Locating the biaxial strain in the (0001) plane at which Hg3TeSeS (P3m1) attains a required mean nearest-neighbour distance

At which biaxial strain in the (0001) plane does the mean nearest-neighbour distance of Hg3TeSeS (P3m1) come to 2.697 Å within 0.001 Å? This was determined from a series of PET-OMat-S calculations performed with UPET 0.3.1. Runs are available at -0.8, 0, +0.8 and +1.6 % and at no other settings.

The initial setting of 0 % results in 2.683 Å. Given that stretching a crystal usually moves its atoms apart, and that the value found so far is too low, the search continues at +0.8 %. The result there is 2.690 Å. From the last two runs, a linear estimate puts the target at approximately +1.60 %. At +1.6 %, the closest available setting, the value is 2.697 Å. This lies within the tolerance, and the search ends here.